The task is to find which of 13 films with (110) faces that contain copper has a surface energy of 1.422 J/m², to within 0.060 J/m². We work through the candidates one by one. The calculations use PET-MAD-S 1.6 in UPET 0.3.1.

The table below lists the mean nearest-neighbour distance of each candidate. These values come from earlier calculations.

| candidate | crystal structure | film | mean nearest-neighbour distance (Å) |
|---|---|---|---|
| Al2NiCu(110) | P4/mmm | 10.4 Å | 2.46 |
| CuSe(110) | zinc blende | 3.8 Å | 2.27 |
| LuInCu2(110) | Heusler | 9.3 Å | 2.77 |
| GaCuS2(110) | I-42d | 3.8 Å | 2.21 |
| CuTe(110) | rock salt | 3.8 Å | 2.53 |
| CuBS2(110) | I-42d | 7.0 Å | 1.97 |
| CuAu(110) | P4/mmm | 4.0 Å | 2.62 |
| Zr2Cu(110) | I4/mmm | 6.8 Å | 2.74 |
| CuPd(110) | CsCl type | 6.3 Å | 2.56 |
| Cu(110) | fcc | 6.3 Å | 2.44 |
| ZnCu4(110) | I4/m | 4.1 Å | 2.44 |
| CuBSe2(110) | I-42d | 3.7 Å | 2.06 |
| Cu2AgPt(110) | Pmm2 | 6.6 Å | 2.59 |

The choice was guided by earlier results for films with (110) faces that contain copper. In that group, those with a larger mean nearest-neighbour distance mostly have a higher surface energy.

Our first candidate is CuPd(110), with a calculated surface energy of 1.650 J/m².

Since the result is too high, we look for a smaller mean nearest-neighbour distance. Al2NiCu(110) has 2.46 Å. Its result is 1.362 J/m².

This result is within the tolerance, so the search is over. This is the crystal we wanted.